**Finding the biaxial strain in the (100) plane that gives CsPbBr2Cl (P4/mmm) a chosen strain normal to the plane**

For CsPbBr2Cl (P4/mmm), the task is to find the biaxial strain in the (100) plane at which the strain normal to the plane equals 0.6 % to within 0.1 %. The runs below are SevenNet-0+D3(BJ) calculations done in SevenNet 0.13.0. Calculations are available at -1.6, -0.8, +0.8 and +1.6 % and at no other settings.

We start at -0.8 %. This gives 0.3 %.
We know that a crystal that is stretched in a plane usually gets thinner across it. With the current value too low, this points to -1.6 % as the next setting, which gives 0.6 %.
Since this is close enough to 0.6 %, the search is complete.